# Which share of Zn replaced by Pb gives ZnTe (zinc blende) the volume per atom I want

To find the share of Zn replaced by Pb at which the volume per atom of ZnTe (zinc blende) comes to 47.786 Å³, give or take 1.000 Å³, I did a series of r2SCAN runs in the unnamed plane-wave code. I have 0, 25, 50, 75 and 100 % to choose from when setting up runs, and nothing in between.

First run: 50 %, result 37.060 Å³. The result is too low. I made a second run at 0 % to find the direction, and it gives 28.564 Å³. I reversed direction and ran 75 %, which gives 42.525 Å³. Not far enough yet, so the next run is further along at 100 %, which gives 48.318 Å³. This meets the target of 47.786 Å³ within the tolerance, and I stopped after four runs.